We wish to determine the strain along [001] under uniaxial stress that brings the minimum direct gap of LaAlO3 (Imma) to 4.10 eV, to within 0.01 eV. The calculations are made in SIESTA 5.4.2 with vdW-DF. All structures had been relaxed beforehand, using PBEsol. The calculations can be carried out only at the following settings: -1, 0, +1 and +2 %.

A first calculation is made at 0 %. The result is 4.05 eV.

Because the value is too low and one run gives no sense of direction, we make a second run, at -1 %. This gives 4.10 eV. This is within the tolerance of the target, so the search ends here after two runs.